# Finding the right pressure for the minimum direct gap of ZnSe (zinc blende)

To find the pressure at which ZnSe (zinc blende) has a minimum direct gap of 1.293 eV (within 0.008 eV), I did a series of PBEsol runs with VASP. Bear in mind that the only settings available for runs are 0, 1, 2 and 3 GPa.

To begin with I did a run at 0 GPa and got 1.233 eV. The first run used a setting at one end of the range, and its result was too low. That leaves only the settings on one side, so I tried 1 GPa next, which gave 1.293 eV. That falls within the tolerance, so no further runs were needed.